Calculations with r2SCAN in VASP 6.6.1 are used to find the share of Ge replaced by Sn at which the band gap of SiGe3O8 (C2) comes to 3.6 eV, to within 0.1 eV. Calculations are available only at 0, 33.3, 66.7 and 100 %.

At 100 %, the starting point, the calculation gives 2.0 eV.

A value that is too low at the very edge of the range leaves only one direction open. Accordingly, 33.3 % is tried next, with a result of 3.6 eV.

This is within the tolerance of the target, and the search ends here.